To find the pressure at which the density of TaAs (I4_1md) is 12.50 g/cm³, within 0.04 g/cm³, I ran a series of calculations with optB88-vdW in CP2K 2026.2. Runs are possible only at 0, 4, 8 and 12 GPa, so that is the set of settings to choose from.

The first setting was 0 GPa, with a result of 11.97 g/cm³. The value so far was too low, and since pressure raises the density, the next setting had to lie on the side that corrects this. I chose 4 GPa, which gave 12.24 g/cm³. From a linear estimate based on the last two runs, the target should lie near 7.9 GPa, so I went to the nearest available setting, 8 GPa, and got 12.50 g/cm³. Since this lies within the tolerance, the search was complete after three runs.